The question is at which strain along [110] under uniaxial stress the uniaxial stress of Co3PdPt2 (P4/mmm) reaches -0.924 GPa, within 0.200 GPa. Calculations with EAM in LAMMPS answer it. Runs are available only at -1.6, -0.8, +0.8 and +1.6 %.

At -1.6 %, the first run gives -1.821 GPa.

So far the result is too low. Because more stretching needs more tensile stress, the search moved to -0.8 %. That run gave -0.939 GPa.

No further runs are needed. The tolerance is met.